The question is which biaxial strain in the (001) plane brings the band gap of Si5GeN8 (Pm) to 3.864 eV, within 0.040 eV. Calculations with PBE+D3 in SIESTA answer it. Before these calculations, each structure was relaxed with PBE. The available settings are 0, +1, +2 and +3 %. No others can be run.

Run one is at 0 %. It gives 3.944 eV.
The first setting lay at the edge of the range. The resulting value was too high. The search could only continue in one direction. It continued with +2 %. The value there is 3.560 eV.
The runs at 0 % and +2 % bracket the target. So +1 %, in between, comes next. It gives 3.754 eV.
The search finds no suitable setting. 0 % and +1 % are adjacent, and 3.864 eV lies between their results. Both miss the tolerance. The best of the two is 0 %, at 3.944 eV. A linear estimate places the target at about +0.4 %.